### Which share of Rb replaced by K brings RbTiPBr2 (P-6m2) to the wanted mean nearest-neighbour distance?

This report tracks a search: we vary the share of Rb replaced by K for RbTiPBr2 (P-6m2) until its mean nearest-neighbour distance reaches 2.6702 Å within 0.0020 Å, calculating with SevenNet-l3i5 in SevenNet 0.13.0. At present the workflow accepts just the settings 0, 33.3, 66.7 and 100 %.

We begin with a run at 0 %, which gives 2.6952 Å. At the outermost setting the first run gives a value that is too high. The remaining candidates all lie on one side, and the next run, with 33.3 %, gives 2.6758 Å. The change goes the right way but does not reach the target yet. A run further on, at 66.7 %, gives 2.6698 Å. This falls within the tolerance, which completes the search in three runs.

All runs so far appear in the following table in the order in which they were made.

| share replaced (%) | mean nearest-neighbour distance (Å) |
|---|---|
| 0 | 2.6952 |
| 33.3 | 2.6758 |
| 66.7 | 2.6698 |